The volume per atom of MgCdTe2 (P4/mmm) was to be brought to 26.31 Å³, within 0.01 Å³, by choosing the strain along [001] under uniaxial stress. Each run used PET-OMAD-S in UPET. Runs were possible only at -1.5, -1, -0.5 and 0 %.

Run 1 was made at -1.5 % and gave 26.16 Å³.

The last value came out too low. As stretching a crystal usually gives it more volume, the appropriate side was clear, and -0.5 % produced 26.31 Å³.

The result fell inside the tolerance, so no further runs were made. The search took two runs.